Adjustment of biaxial strain in the (010) plane to reach a chosen volume per atom for Mg2Zn3O5 (Imm2)

The aim is to find the biaxial strain in the (010) plane that brings the volume per atom of Mg2Zn3O5 (Imm2) to 11.994 Å³ within 0.020 Å³, using rigid-ion Morse calculations performed in LAMMPS. The available runs are restricted to the settings 0, +1.2, +2.4 and +3.6 %.

The search starts at 0 %, where the result is 11.837 Å³. It is known that stretching a crystal usually gives it more volume. With the present value too low, the appropriate next setting is +1.2 %, and it gives 11.985 Å³. The value is within the tolerance of the target, so the search stops here, after two runs in total.